Finding the biaxial strain in the (0001) plane at which CuPt (P3m1) reaches a target mean nearest-neighbour distance

This search varies the biaxial strain in the (0001) plane for CuPt (P3m1) until its mean nearest-neighbour distance comes within 0.0005 Å of 2.5498 Å. Each run uses LDA in VASP 6.6.1. Runs are possible only at 0, +0.75, +1.5 and +2.25 %.

The first run, at 0 %, gives 2.5531 Å. The first run uses the setting at one end of the range and gives a value that is too high. Only settings on one side remain, so +1.5 % comes next. It gives 2.5464 Å. The linear estimate from the last two runs is about +0.74 %. We run at +0.75 %, the closest available setting, and get 2.5498 Å. This meets the target of 2.5498 Å within the tolerance, and the search stops.

In order of execution, the runs are as follows.

<table>
<tr><th>strain (%)</th><th>mean nearest-neighbour distance (Å)</th></tr>
<tr><td>0</td><td>2.5531</td></tr>
<tr><td>1.5</td><td>2.5464</td></tr>
<tr><td>0.75</td><td>2.5498</td></tr>
</table>